The substitution energy of bismuth-doped crystals and the search for a wanted value

Which of 11 bismuth-doped crystals has a substitution energy of 4.6 eV, within 0.3 eV? To answer this, r2SCAN+rVV10 calculations are run in the unnamed code on one candidate after another. Earlier calculations provide the change in volume per atom of each candidate, and the table below summarises them.

| candidate | crystal structure | defect | change in volume (%) |
|---|---|---|---|
| ZnGa2O4 | spinel | Bi-doped, cell of 28 atoms | 6.696 |
| SbTe | P-3m1 | Bi-doped, cell of 48 atoms | 0.330 |
| Sn3Te4 | R-3m | Bi-doped, cell of 28 atoms | 1.068 |
| CuInS2 | I-42d | Bi-doped, cell of 32 atoms | 1.690 |
| MgPbTeSe | R3m | Bi-doped, cell of 28 atoms | 0.005 |
| Ti | P6/mmm | Bi-doped, cell of 36 atoms | 1.471 |
| Zr3TiTe7Se | P3m1 | Bi-doped, cell of 36 atoms | -0.776 |
| BaZrO3 | I4/mcm | Bi-doped, cell of 40 atoms | 1.336 |
| Mo3Te4 | R-3 | Bi-doped, cell of 28 atoms | 3.249 |
| AlRu | CsCl type | Bi-doped, cell of 32 atoms | 2.937 |
| SrSc2O4 | Cmcm | Bi-doped, cell of 42 atoms | 2.529 |

For bismuth-doped crystals, it is known from earlier results that the change in volume per atom and the substitution energy mostly rise together: those with a larger change in volume per atom tend to have a higher substitution energy. This served as a guide in choosing. Starting with Bi-doped Sn3Te4, the calculated substitution energy is 0.1 eV. This is too low, so a crystal with a larger change in volume per atom is tried next: Bi-doped Mo3Te4, whose change in volume per atom is 3.249 %. It gives 2.7 eV. As this is below the target, the next candidate is Bi-doped ZnGa2O4, whose change in volume per atom of 6.696 % is larger. Its calculation yields 4.8 eV. Since this lies within the tolerance, the crystal in question is the one sought, and the search stops after three runs.